# Screening crystals that contain caesium by minimum direct gap

Candidates from a set of 8 crystals that contain caesium are calculated one at a time with WC in ABINIT, until one shows a minimum direct gap of 1.261 eV within 0.200 eV. Earlier calculations provide the volume per atom for every candidate, as the following table shows.

```
candidate,structure,volume per atom (Å³)
CsF,rock salt,26.7
CsPbBr3,cubic perovskite,41.1
CsAu,CsCl type,35.7
CsPbI3,cubic perovskite,49.5
CsMgF3,cubic perovskite,14.7
CsGeI3,cubic perovskite,40.7
CsBr2F,P4/mmm,33.1
Cs2PdBr6,Fm-3m,33.1
```

Earlier results for crystals that contain caesium show that those with a larger volume per atom mostly have a smaller minimum direct gap, and this trend guides the choice among the candidates.

A first calculation for CsBr2F gives 1.803 eV.

This is too high, so we turn to a crystal with a larger volume per atom: CsAu, with 35.7 Å³, gives 1.313 eV.

With this result, the search finds the crystal that matches the target of 1.261 eV.